Ga3InO6 (R3): finding the share of Ga replaced by Al that gives a chosen formation energy

The task is to find the share of Ga replaced by Al that gives Ga3InO6 (R3) a formation energy of −2.7380 eV/atom, to within 0.0400 eV/atom. The formation energy is calculated with MACE-MPA-0 in MACE. The available runs are limited to 0, 33.3, 66.7 and 100 %.

The search starts at 0 %, where the value is −1.9018 eV/atom.
The opening run sat at one end of the range of settings. Its value is too high. This leaves only the settings on one side. The search continues with 66.7 %, which yields −2.4685 eV/atom.
A linear estimate from the last two runs puts the target near 98 %. We run at 100 %, the closest available setting, and obtain −2.7527 eV/atom.
The tolerance is satisfied. The search therefore ends.